What biaxial strain in the (001) plane gives Si5Ge4SnC2 (Pm) the volume per atom we want?

We want the biaxial strain in the (001) plane at which Si5Ge4SnC2 (Pm) has a volume per atom of 17.53 Å³, to within 0.02 Å³, and we find it with PBEsol calculations in GPAW. The possible settings are -1.5, -1, -0.5 and 0 %. Runs at other values are not an option.

At 0 %, the first calculation comes out at 17.65 Å³. With the current value too high, we can use a simple physical fact. Stretching a crystal usually gives it more volume. Following this, the search moves to -0.5 % and obtains 17.54 Å³. That is within the tolerance, so the search ends here after two runs.